Goal: find the share of I replaced by H at which NaI (rock salt) has a density of 2.02 g/cm³ (±0.10 g/cm³). All runs used PBEsol in VASP 6.6.1. Runs are only available at 0, 25, 50, 75 and 100 %.

The first run, at 0 %, gives 3.78 g/cm³. The value from the first run, at the edge of the available settings, is too high. That leaves one direction only, and 50 % gives 2.67 g/cm³. A linear estimate from the last two runs points to about 79 %, so I ran the nearest setting, 75 %: 2.07 g/cm³. Close enough to 2.02 g/cm³, so that ends the search after three runs.

All runs, in the order they were made:

| share replaced (%) | density (g/cm³) |
|---|---|
| 0 | 3.78 |
| 50 | 2.67 |
| 75 | 2.07 |